### Screening crystals that contain barium for a target mean nearest-neighbour distance

Among 14 crystals that contain barium, we look for one with a mean nearest-neighbour distance of 2.29 Å within 0.05 Å, calculating candidates one at a time with PBE in VASP 6.6.1. Known values of mean atomic mass for the candidates are given below.

| candidate | mean atomic mass (u) |
|---|---|
| BaBr2 (P-62m) | 99.05 |
| BaLi2Si (Pmmn) | 44.82 |
| BaO (P4/nmm) | 76.66 |
| Ba3Nb2PbO9 (P-3m1) | 63.27 |
| BaLiP (P-6m2) | 58.41 |
| K2Ba3SrCa2 (R3m) | 82.25 |
| Ba3Zn3As2TeO14 (P321) | 48.24 |
| BaTiInSi2 (Cmmm) | 71.24 |
| BaCaHf2O6 (P4mm) | 63.04 |
| BaSrMg4Sb4 (P-3m1) | 80.92 |
| Ba2VInO6 (P4/mmm) | 53.64 |
| Ba2SnPbO6 (P4/mmm) | 69.66 |
| Ba2SrZr2SnO9 (P3m1) | 53.83 |
| BaMn2PbO6 (P-6m2) | 55.04 |

Earlier results for crystals that contain barium show that those with a higher mean atomic mass mostly have a larger mean nearest-neighbour distance, which guides the choice.

Ba3Nb2PbO9 comes first and gives 2.19 Å. Too low. The next candidate has a higher mean atomic mass: Ba2SnPbO6, at 69.66 u, gives 2.29 Å. This crystal matches the target of 2.29 Å within tolerance and is the one sought, found after two runs.